Adjustment of the pressure to reach a chosen mean nearest-neighbour distance for C (diamond)

Target: a mean nearest-neighbour distance of 1.547 Å for C (diamond), within 0.001 Å. The setting varied is pressure, and each run is carried out with WC in SIESTA. Calculations can be carried out only at 0, 3, 6, 9 and 12 GPa, so any answer is restricted to these settings.

The first run, at 0 GPa, gives 1.551 Å. At this point the result is too high. It is known that pressure usually brings the atoms closer together, so the search moves to 6 GPa, obtaining 1.544 Å.

Drawing a straight line through the two most recent points suggests about 3.4 GPa. The closest setting that can be used is 3 GPa, yielding 1.547 Å. This lies within the tolerance, so the search ends.